We search 10 crystals that contain sulfur for a density of 9.02 g/cm³, within 0.10 g/cm³. Each candidate is calculated in turn with rev-vdW-DF2 in Quantum ESPRESSO. The table below gives the known mean atomic mass of each candidate.

| candidate | structure | mean atomic mass (u) |
|---|---|---|
| ZrHf4S10 | C2/m | 75 |
| Pt2SeS3 | P3m1 | 94 |
| HgS | P3_121 | 116 |
| Ge8Te4Se3S | Pm | 85 |
| SnS2 | P6_3mc | 61 |
| Li2S | rutile | 15 |
| TaMoSe2S2 | P-6m2 | 83 |
| CoSO | P3m1 | 36 |
| Ge2Sn2AsS2Cl | Pm | 70 |
| Al2CuPbS5 | P3m1 | 54 |

Earlier results for crystals that contain sulfur show that those with a higher mean atomic mass mostly have a higher density. This guides the choice of candidate. We start with ZrHf4S10. The calculated density is 5.61 g/cm³. This is too low. So a crystal with a higher mean atomic mass is next: HgS, with a mean atomic mass of 116 u. It gives 9.06 g/cm³. This meets the target of 9.02 g/cm³, so the search ends here.